Candidates are 12 crystals that contain hafnium. Want formation energy at -1.977 eV/atom, within 0.090 eV/atom. PBEsol in VASP, one at a time. Known from earlier runs: the mean nearest-neighbour distance of each candidate. See the table.

```
candidate             mean nearest-neighbour distance (Å)
Zr2Hf2CN3 (P-3m1)                                  2.2665
HfCd2SnO6 (Cm)                                     2.0581
HfTi4VN6 (P3m1)                                    2.1075
Zr2HfVO8 (P-4m2)                                   2.0285
CaHfNi10 (P6/mmm)                                  2.4303
Hf3Si3P8 (C2)                                      2.3365
Zr2HfPb3S9 (P3m1)                                  2.5214
HfWO5 (Cm)                                         1.8908
HfF2 (I4/mmm)                                      2.2816
HfMn6Ge6 (P6/mmm)                                  2.5000
KYHf2Te6 (Amm2)                                    2.9078
Ca2Mg2ScHfGe4 (Amm2)                               2.7132
```

We pick using a trend seen before in crystals that contain hafnium. Those with a larger mean nearest-neighbour distance mostly have a higher formation energy. The trend is not assumed beyond crystals that contain hafnium.

Started with Zr2Hf2CN3. Got -1.657 eV/atom. Over target, so smaller mean nearest-neighbour distance next. Candidate HfTi4VN6, mean nearest-neighbour distance 2.1075 Å. Result: -1.809 eV/atom. Linear estimate: mean nearest-neighbour distance near 1.9318 Å. Nearest remaining candidate is HfWO5, at 1.8908 Å. Got -2.703 eV/atom. Linear estimate for mean nearest-neighbour distance: 2.0668 Å. HfCd2SnO6 is closest among those left, with 2.0581 Å. Value -1.980 eV/atom. This crystal is the one we wanted. Search done after four runs.